Looking through films that contain fluorine for the target ionisation energy

Which of 12 films that contain fluorine reaches an ionisation energy of 6.076 eV, within 0.090 eV? We compute candidates one by one using LDA in GPAW.

Earlier calculations supply the mean nearest-neighbour distance of the candidates. They appear in the following table.

| candidate | crystal structure | film | mean nearest-neighbour distance (Å) |
|---|---|---|---|
| Sr2CaF6(11-20) | P-3m1 | 7.9 Å | 2.32 |
| CuAgF4(001) | P2_1/c | 5.3 Å | 1.87 |
| NaYF4(11-20) | R-3m | 7.7 Å | 2.16 |
| Cs2ZrF6(10-10) | P-3m1 | 10.7 Å | 2.19 |
| NaBiF4(11-20) | R-3m | 6.0 Å | 2.22 |
| SnF2(111) | fluorite | 16.7 Å | 2.32 |
| BaCuTeF(100) | P4/nmm | 8.6 Å | 2.53 |
| CdF2(110) | fluorite | 7.5 Å | 2.24 |
| ZnCdPF(11-20) | P-6m2 | 4.0 Å | 2.24 |
| NaF(001) | rock salt | 6.8 Å | 2.25 |
| RbAgF2(001) | – | 11 Å, Ag at the surface | 2.40 |
| RbGaF4(100) | I-4m2 | 3.7 Å | 2.03 |

For films that contain fluorine, earlier results link a larger mean nearest-neighbour distance to a lower ionisation energy in most cases. That guides which candidate comes next. The calculation for Sr2CaF6(11-20), our first pick, gives 6.926 eV. Above target, so a larger mean nearest-neighbour distance is next: BaCuTeF(100) (2.53 Å) gives 3.470 eV. We fit a straight line to the last two results and find a mean nearest-neighbour distance of about 2.37 Å. Among the rest, RbAgF2(001) (2.40 Å) is nearest. It gives 6.761 eV. The search ends with no match after three runs. Judging by the results and the guiding rule, the wanted mean nearest-neighbour distance lies between 2.40 Å and 2.53 Å, but the untried candidates offer nothing there. The best result remains 6.761 eV for RbAgF2(001).